Target: a defect formation energy of 3.264 eV, within 0.070 eV. The candidates are 10 point defects in crystals that contain tungsten. We run PET-OMat-S+D3(BJ) calculations in UPET 0.3.1, one crystal after another. The maximum shift of a host atom of every candidate is already known from earlier calculations. Here they are.

| candidate | crystal structure | defect | max. shift of a host atom (Å) |
|---|---|---|---|
| W5Se4S6 | Cm | Se-on-S antisite (site 4 of 6), cell of 30 atoms | 0.03 |
| WMo3Se6S2 | Cm | Se vacancy (site 5 of 6), cell of 23 atoms | 0.06 |
| W4Se7S | P3m1 | W vacancy (site 2 of 4), cell of 35 atoms | 0.07 |
| WTeSe | P-6m2 | Se-on-W antisite (next to 6 Se), cell of 24 atoms | 0.17 |
| W3MoSe3S5 | Cm | S vacancy (site 3 of 5), cell of 23 atoms | 0.05 |
| WMoSe3S | P3m1 | Se vacancy (site 1 of 3), cell of 23 atoms | 0.05 |
| WMoSe4 | P-6m2 | Mo vacancy, −1.2% biaxial strain in the (0001) plane, cell of 23 atoms | 0.06 |
| W2SeS3 | R3m | W vacancy (next to 3 S and 3 Se), cell of 23 atoms | 0.19 |
| W4SeS7 | P3m1 | S vacancy (site 5 of 7), cell of 47 atoms | 0.04 |
| WSeS | Cm | W vacancy (next to 1 S and 5 Se), cell of 23 atoms | 0.28 |

Among point defects in crystals that contain tungsten, a larger maximum shift of a host atom mostly goes with a higher defect formation energy. This comes from earlier results. It helps us pick the next candidate. Candidate 1 is the Se vacancy in WMoSe3S. It gives 3.146 eV. The value falls short. The Se vacancy in WMo3Se6S2 has a larger maximum shift of a host atom, namely 0.06 Å. We calculate it and get 3.232 eV. This crystal meets the target of 3.264 eV within the tolerance. We stop here, after two runs.